The aim was to find the thickness of a hydrogen-capped film with (111) faces for which Ge (diamond) has an ionisation energy of 4.407 eV, to a tolerance of 0.010 eV. Calculations were carried out with PBEsol in VASP 6.6.1. All calculations were carried out on structures relaxed beforehand with PBE. Runs are available at 6.7, 10, 13.3 and 16.6 Å and at no other settings.

The first calculation, at 6.7 Å, gave 4.630 eV. An extreme setting was used for the first run, and its value exceeded the target. The remaining candidates therefore all lay to one side of it. Moving to 13.3 Å gave 4.404 eV. With this value inside the tolerance, the search was concluded.